The task: find the pressure that gives HfTiO2 (R-3m) a lattice parameter c of 17.19 Å, within 0.02 Å. We use PBEsol in VASP. The available runs use 0, 5, 10 and 15 GPa, and nothing lies in between.

We start at 15 GPa and obtain 16.99 Å.

At this point the value is too low. The next run uses 5 GPa, because pressure usually shortens the lattice parameters, and it gives 17.18 Å. The search ends after two runs, at 5 GPa, where the value of 17.18 Å meets the target of 17.19 Å.